Films with (010) faces that contain oxygen: selecting by surface energy

Which of these 10 films with (010) faces that contain oxygen has a surface energy of 1.289 J/m², within 0.040 J/m²? Each candidate is calculated in turn, with rigid-ion Morse in LAMMPS 22 Jul 2025. Earlier calculations give the mean nearest-neighbour distance of each candidate:

```
candidate       crystal structure    film  mean nearest-neighbour distance (Å)
Li2O(010)                    Pnma   9.3 Å                                 1.95
BaSr4O5(010)                 Immm   7.8 Å                                 2.58
Al2SiGeO7(010)                 Cm  11.8 Å                                 1.68
SnSiO4(010)                  Cmmm   6.4 Å                                 1.81
TiO2(010)                    Pbca  13.9 Å                                 1.87
Mg3ZnO4(010)                 C2/m   4.5 Å                                 2.06
CaAl2O4(010)               P2_1/m   3.8 Å                                 1.91
CaSc2ZrO6(010)             P2_1/c  10.3 Å                                 2.06
Ca2SnO4(010)                 Pbam   9.7 Å                                 2.11
SiGeSn2O8(010)               Cmm2   9.6 Å                                 1.83
```

Earlier results for films with (010) faces that contain oxygen show a trend. Those with a larger mean nearest-neighbour distance mostly have a lower surface energy. This guides the choice. First candidate: Al2SiGeO7(010), giving 2.483 J/m². Too high. Next comes a crystal with a larger mean nearest-neighbour distance, Ca2SnO4(010) (2.11 Å). Result: 1.493 J/m². The result is above the target. So the next pick is BaSr4O5(010), with a larger mean nearest-neighbour distance of 2.58 Å. It gives 0.568 J/m². Summary of the search. Expected range of the mean nearest-neighbour distance: 2.11 Å to 2.58 Å. Untried candidates in that range: none. Closest result: Ca2SnO4(010), with 1.493 J/m². The search ends without finding the wanted crystal.